Setting the band gap of Cs2BrCl (P4/mmm) by way of the biaxial strain in the (001) plane

The aim is to find the biaxial strain in the (001) plane at which Cs2BrCl (P4/mmm) has a band gap of 5.85 eV, to within 0.01 eV. The runs use HSE06 in Quantum ESPRESSO. Before the calculations, each structure was relaxed with PBEsol. The available settings are 0, +1.2, +2.4 and +3.6 %, and no others.

Run one is at 0 % and yields 5.90 eV. We started at the end of the range, and the result came out too high. That leaves settings on one side only. Next is +1.2 %, which gives 5.85 eV. Close enough to the target of 5.85 eV. The search ends after two runs.